Which of 11 crystals with the cubic perovskite structure has an elastic constant C44 of 20 GPa, within 4 GPa? Each candidate is calculated in turn. The calculations use r2SCAN in VASP.

Each candidate already has a calculated mean nearest-neighbour distance. The values are as follows.

| candidate | mean nearest-neighbour distance (Å) |
|---|---|
| SrHfO3 | 2.223 |
| CsCdF3 | 2.430 |
| RbMgF3 | 2.193 |
| ScInO3 | 2.178 |
| CsSbO3 | 2.239 |
| CsCdI3 | 3.239 |
| NbPbO3 | 2.197 |
| CaSiO3 | 1.935 |
| CsGeBr3 | 2.995 |
| PbZrO3 | 2.248 |
| LaScO3 | 2.195 |

Earlier results for crystals with the cubic perovskite structure show a trend. Those with a larger mean nearest-neighbour distance mostly have a lower elastic constant C44. This guides the choice. The rule applies only to crystals with the cubic perovskite structure. The opening candidate is PbZrO3, with a result of 68 GPa. The result is too high. Next comes CsCdF3, with a larger mean nearest-neighbour distance of 2.430 Å. Its value is 23 GPa. This crystal is the one sought. The search ends.